Find, with PBEsol in the unnamed plane-wave code, the strain along [111] under uniaxial stress that gives AlNi (CsCl type) a density of 6.13 g/cm³ within 0.01 g/cm³. Only the settings -1.5, 0, +1.5 and +3 % are available for runs.

First, at 0 %, the result is 6.07 g/cm³.

Stretching a crystal usually lowers its density. With the value too low, the search moves to −1.5 %, which gives 6.12 g/cm³.

This matches 6.13 g/cm³ within the tolerance. The search ends after two runs.